# Which of the crystals of space group R3m has the wanted maximum zone-centre phonon frequency without LO shift

The search covers 11 crystals of space group R3m for a maximum zone-centre phonon frequency without LO shift of 308.86 cm⁻¹, within 30.00 cm⁻¹. Each candidate is run separately with PBE in SIESTA. The mean nearest-neighbour distance of every candidate is known from earlier calculations and listed below.

\begin{tabular}{lr}
\hline
candidate & mean nearest-neighbour distance (Å) \\
\hline
ZnHgS2 & 2.44 \\
ScBN2 & 1.72 \\
ZnSnN2 & 2.07 \\
AlGaSbP & 2.48 \\
ZnGeN2 & 1.91 \\
GaInSbP & 2.53 \\
MgTiNi2Bi2 & 2.61 \\
AlGaPN & 2.06 \\
VNiF & 2.19 \\
ZnSiN2 & 1.80 \\
Ti4SeS7 & 2.41 \\
\hline
\end{tabular}

Earlier results for crystals of space group R3m show that a larger mean nearest-neighbour distance mostly goes with a lower maximum zone-centre phonon frequency without LO shift, which guides the choice. The first candidate, ZnSnN2, gives 602.22 cm⁻¹. The result is too high. Next comes Ti4SeS7, whose mean nearest-neighbour distance is larger (2.41 Å). It gives 375.33 cm⁻¹. From the last two results, a straight line points to a mean nearest-neighbour distance near 2.51 Å. GaInSbP is nearest among those left, with 2.53 Å, and gives 320.28 cm⁻¹. With this result the search has found its crystal, after three runs.